Pressure as a control parameter for the volume per atom of C (diamond)

Calculations with PBEsol in Quantum ESPRESSO are used to locate the pressure at which C (diamond) has a volume per atom of 5.56 Å³, within 0.01 Å³. Calculations are available only at 0, 4, 8, 12 and 16 GPa.

The search starts at 0 GPa, where the result is 5.61 Å³. So far the value is too high. It is known that pressure lowers the volume per atom. The next run accordingly used 4 GPa and obtained 5.56 Å³. The value falls within the tolerance, which ends the search after two runs.